Calculations with PBEsol in the unnamed plane-wave code were used to determine at which strain along [001] under uniaxial stress the volume per atom of NbSn2 (Fddd) came to 21.797 Å³, within 0.030 Å³. Runs could be performed only at -2.4, -1.2, 0, +1.2 and +2.4 %.

The first run, at 0 %, gave 21.919 Å³. The result up to this point had been too high. As stretching a crystal usually gives it more volume, -1.2 % lay on the side that should correct this, and it gave 21.790 Å³. At -1.2 % the result, 21.790 Å³, met the target, so no further runs were needed beyond these two runs.